### Searching crystals that contain oxygen for a wanted mean nearest-neighbour distance

The goal is a mean nearest-neighbour distance of 2.01 Å, within 0.02 Å. There are 12 crystals that contain oxygen to choose from, and each is calculated with RPBE in GPAW only when needed. The following table gives the mean atomic mass, which is known in advance for all candidates:

```
candidate	mean atomic mass (u)
LiNbO3 (Cmcm)	29.6
Y2O3 (R-3c)	45.2
SrHfO3 (R3m)	62.8
AgHgO (half-Heusler)	108.2
HfO2 (rutile)	70.2
ZrTiPb2O6 (I4/m)	64.9
SrTiO3 (cubic perovskite)	36.7
AlGaIn2O6 (P-6m2)	42.2
YScAl2O6 (R32)	28.4
Cd2TeO (P3m1)	92.1
LiNbO3 (R3c)	29.6
NbAlO4 (P-4m2)	30.6
```

For crystals that contain oxygen, the mean atomic mass and the mean nearest-neighbour distance mostly rise together in earlier results, with a higher mean atomic mass going with a larger mean nearest-neighbour distance. The choice below follows this.

1. First, LiNbO3 (Cmcm) is calculated, giving 1.93 Å.
2. With the value below the target, AlGaIn2O6 is chosen for its higher mean atomic mass of 42.2 u. It yields 2.01 Å.

Since the result lies within the tolerance, the search is over and this crystal is the one sought.